### How to find the share of Si replaced by C that gives Si3Ge (P-4m2) a wanted lattice parameter c

Using SCAN in VASP, we calculate the lattice parameter c of Si3Ge (P-4m2) at several settings of the share of Si replaced by C, looking for the one that gives 4.5383 Å within 0.0800 Å. Runs are available at 0, 33.3, 50, 83.3 and 100 % and at no other settings.

The first run, at 50 %, gives 4.7051 Å. The value is above the target, but a single run does not show the direction. A second run at 83.3 % gives 4.2900 Å. None of the available settings gives a result within the tolerance. The target of 4.5383 Å falls between the results for 50 % and 83.3 %, which are neighbours. The closest is 50 %, with 4.7051 Å. Linear interpolation between the two results suggests the target would be met at about 63 %.